Screening crystals that contain selenium for a target shear modulus

Sequential PBEsol calculations in VASP are used to identify, among 15 crystals that contain selenium, a crystal with a shear modulus of 24 GPa within 1 GPa.

The volume per atom of the candidates, known from previous calculations, is listed below.

```
candidate   structure  volume per atom (Å³)
La3YSe4         Pm-3m                 26.30
Sn2TeSe        P4/mmm                 28.83
Zn5SeS4           R3m                 19.85
Mg4Te3Se         Pmm2                 31.42
Na3CaBiSe4      P-43m                 31.39
InAgSe2         P-4m2                 27.30
MgPbTeSe         Pmm2                 29.17
Zn2BeSeS2        Imm2                 18.37
K4TiSe4         P-43m                 31.93
AlGaCdSe4         I-4                 25.25
NaScSe2          R-3m                 22.47
MgPbTeSe          R3m                 26.92
Cd4TeSe2S       P-42m                 28.74
CaPbSe2          R-3m                 27.13
MgCdSe2           R3m                 27.17
```

Candidates are ordered using a trend found earlier for crystals that contain selenium, in which a larger volume per atom mostly goes with a lower shear modulus.

For Cd4TeSe2S, the first candidate, the calculated shear modulus is 15 GPa.

The result is too low. Next is a crystal with a smaller volume per atom: AlGaCdSe4, with 25.25 Å³. It gives 20 GPa.

From a linear fit to the last two results, the target corresponds to a volume per atom near 22.46 Å³. NaScSe2, at 22.47 Å³, is calculated next: 30 GPa.

We find no crystal that meets the criterion. The expected volume per atom lies between 22.47 Å³ and 25.25 Å³, as inferred from the computed values and the rule used to select candidates. None of the candidates not yet computed has a volume per atom in that range. The closest computed value, 20 GPa, belongs to AlGaCdSe4.